The aim is to find the pressure at which In5Sb2As2P (R3m) has a volume per atom of 30.41 Å³, to within 0.06 Å³. Each run uses PBE in VASP 6.6.1. No setting other than 0, 0.5, 1 and 2 GPa is available for a run.

A first calculation at 0 GPa yields 31.64 Å³. It is established that pressure lowers the volume per atom. With the value so far too high, the search continues at 0.5 GPa. The result is 31.30 Å³. A linear estimate from the last two results puts the target near 1.81 GPa. The closest setting available, 2 GPa, gives 30.37 Å³. With the target at 30.41 Å³, the result falls within the tolerance. The search therefore stops.